Goal: a density of 3.52 g/cm³, within 0.50 g/cm³, among 13 crystals of space group P3m1. Candidates are calculated singly with PBE in Quantum ESPRESSO. The table below lists the mean atomic mass of every candidate, known beforehand.

\begin{tabular}{lr}
\hline
candidate & mean atomic mass (u) \\
\hline
InCuAg & 95.4 \\
Si7GeC8 & 22.8 \\
InBAs2 & 68.9 \\
Si3Ge2C & 40.3 \\
NiPtRu2 & 114.0 \\
Al2GaAs3 & 58.1 \\
Au7SiGe & 164.4 \\
VCoRuSi6 & 42.2 \\
NiIrRu2 & 113.3 \\
BeNiO2 & 24.9 \\
Co2AgRu & 81.7 \\
KLiSO & 23.5 \\
Mg2SeS & 39.9 \\
\hline
\end{tabular}

Earlier results hold a useful trend for crystals of space group P3m1. Their densities mostly rise with their mean atomic masses, so a higher mean atomic mass points to a higher density, and this guides the choice.

The first candidate is Mg2SeS, with a density of 2.66 g/cm³. This is too low, so the next candidate has a higher mean atomic mass: VCoRuSi6, at 42.2 u. It gives 4.88 g/cm³. The value exceeds the target. A crystal with a lower mean atomic mass is next, Si3Ge2C with 40.3 u, and it gives 3.74 g/cm³. The match is within the tolerance, so the search over crystals is complete.